Our target is a minimum direct gap of 1.0 eV, within 0.2 eV, among 11 crystals of three elements. Candidates are calculated one at a time with HSE06@PBE in GPAW. All structures were taken from an earlier relaxation with r2SCAN+D3(BJ).

Below, the candidates are listed together with their known mean atomic mass.

| candidate | mean atomic mass (u) |
|---|---|
| Hg3SO6 (P3_121) | 73.0 |
| Sn4Se5S3 (Cm) | 80.5 |
| TeH2O3 (P1) | 29.6 |
| GaIn3Se4 (Pm) | 91.3 |
| SiSeS (P3m1) | 46.4 |
| In4Se3S3 (P2/m) | 79.2 |
| Sn5Se7S3 (P3m1) | 82.8 |
| AlAuF4 (Cmmm) | 50.0 |
| Sb4Te3Se3 (Pm) | 110.7 |
| SbAsO4 (P2_1/m) | 43.4 |
| In2TeSe (R3m) | 109.1 |

Earlier work on crystals of three elements shows that their mean atomic mass and minimum direct gap mostly move in opposite directions: a higher mean atomic mass tends to mean a smaller minimum direct gap. This informs our choice.

The first candidate is Hg3SO6, with a minimum direct gap of 2.2 eV. This is too high, so we turn to a crystal with a higher mean atomic mass: Sn5Se7S3, whose mean atomic mass is 82.8 u. It gives 1.6 eV. The last two results, joined by a straight line, suggest a mean atomic mass of about 92.6 u. Among the remaining crystals, GaIn3Se4 with 91.3 u is closest. Its result is 1.1 eV. This meets the target of 1.0 eV within the tolerance, so the search ends with this crystal.